Tuning the ionisation energy of Tl4O3 (single layer) by biaxial strain in its plane

The question is at which biaxial strain in its plane the ionisation energy of Tl4O3 (single layer) reaches 4.840 eV, within 0.020 eV. I answer it with HSE06@PBE calculations in GPAW. The geometries had been relaxed with PBEsol before I ran these calculations. My calculations are restricted to the settings -2, -1, 0, +1 and +2 %, so I cannot evaluate any value in between.

Run 1 is at +2 %. It gives 5.222 eV. Because the starting setting was already at the edge of the range and its result was too high, the search can only move in one direction. I take +1 % and obtain 5.135 eV. A straight line through the last two runs reaches the target at about −2.4 %. The nearest available setting is −2 %, which gives 4.840 eV. This is close enough to 4.840 eV, so no further run is needed.

I list the complete sequence of runs below, in the order in which I performed them.

```
strain (%)  ionisation energy (eV)
2                            5.222
1                            5.135
−2                           4.840
```